At which strain along [0001] under uniaxial stress does the transverse strain of LaScFeBiO6 (R3) come to -0.16 %, within 0.03 %? We find out with SevenNet-l3i5 in SevenNet. We restrict the search to the settings we can compute, which are -1.5, -0.75, +0.75 and +1.5 %.

The first run, at -0.75 %, gives 0.15 %. Here a crystal that is stretched in one direction usually shrinks across it. Our result is too high, so +1.5 % is the sensible next step. It yields -0.29 %.

We draw a straight line through the last two results. It hits the target near +0.84 %. We run at +0.75 %, the closest setting, and get -0.15 %. That is close enough to -0.16 %, and we stop here after three runs.